To identify which of 10 crystals of the CsCl type that contain platinum reaches a Fermi velocity of 3.2 ×10⁵ m/s, within 0.3 ×10⁵ m/s, the candidates are calculated in turn with r2SCAN in GPAW. The mean atomic mass of each candidate is already known and is listed below.

```
candidate	mean atomic mass (u)
FePt	125.5
PtRu	148.1
NbPt	144.0
PtIr	193.7
MgPt	109.7
ZrPt	143.2
LiPt	101.0
GaPt	132.4
AgPt	151.5
PtSi	111.6
```

The choice is guided by earlier results for crystals of the CsCl type that contain platinum, in which those with a higher mean atomic mass mostly have a lower Fermi velocity.

A Fermi velocity of 5.6 ×10⁵ m/s is obtained for the first candidate, ZrPt. Since the target has been exceeded, AgPt is chosen for its higher mean atomic mass of 151.5 u, and it gives 3.3 ×10⁵ m/s. With this result, the search is concluded. This crystal meets the target.